Adjustment of the volume per atom of Ti4ZnSnN2 (P-6m2) by variation of biaxial strain in the (0001) plane

The target is a volume per atom of 12.897 Å³ ± 0.020 Å³ for Ti4ZnSnN2 (P-6m2). The biaxial strain in the (0001) plane is varied, and each setting is evaluated with LDA in GPAW. Only the settings -1, -0.5, 0, +0.5 and +1 % can be used for the runs.

The first setting tested was +0.5 %, giving 13.113 Å³. Because stretching a crystal usually gives it more volume, a result that is too high indicates on which side the next setting lies. 0 % was therefore run, giving 13.036 Å³. A linear estimate from the last two results places the target near -0.90 %. The closest available setting is -1 %, which gave 12.884 Å³. The target of 12.897 Å³ is thereby met within the tolerance, and the search was stopped.